Using SevenNet-0 in SevenNet 0.13.0, the formation energy is calculated candidate by candidate until one of the 13 crystals that contain zirconium comes within 0.100 eV/atom of -1.713 eV/atom.

Below, each candidate is shown with its mean atomic mass, which is available in advance.

| candidate | structure | mean atomic mass (u) |
|---|---|---|
| Zr3Au | Pm-3n | 118 |
| ZrHfCN | P4/mmm | 74 |
| Zr3WSi2Ge2 | Pm | 82 |
| ZrTiO4 | Pmn2_1 | 34 |
| Ba4Zr2SnPbO12 | I4/mmm | 62 |
| Ba3SrZr2Sn2O12 | I4mm | 56 |
| ZrHfTi2O8 | P2 | 41 |
| Zr2Hf2TiAlN6 | C2 | 58 |
| ZrHf2TiN4 | R3m | 69 |
| ZrVRuSi2 | I-4m2 | 60 |
| Zr2Mo | Fmmm | 93 |
| ZrSiO4 | C222_1 | 31 |
| Zr6CuAu2 | C2/m | 112 |

Guided by earlier results for crystals that contain zirconium, the search assumes that a higher mean atomic mass mostly means a higher formation energy. A first calculation for ZrHfCN yields a formation energy of -1.393 eV/atom. With the result too high, ZrHf2TiN4 follows, having a lower mean atomic mass of 69 u. It gives -1.764 eV/atom. This is the crystal that was looked for, so the search ends here.